It was to be found at which strain along [1-100] under uniaxial stress the volume per atom of AlGa5In2P8 (P3m1) comes to 21.76 Å³, within 0.02 Å³. For this, calculations were run with PET-OMAD-S in UPET. Runs can only be carried out at the following settings: 0, +1, +2 and +3 %.

The first run, at +2 %, gave 21.66 Å³. It is known that stretching a crystal usually gives it more volume. With the current value too low, the search was therefore moved to +3 %, where 21.77 Å³ was found. The tolerance is met by this value, so the search was concluded. From interpolation between the runs, about +2.91 % would be needed for exactly 21.76 Å³.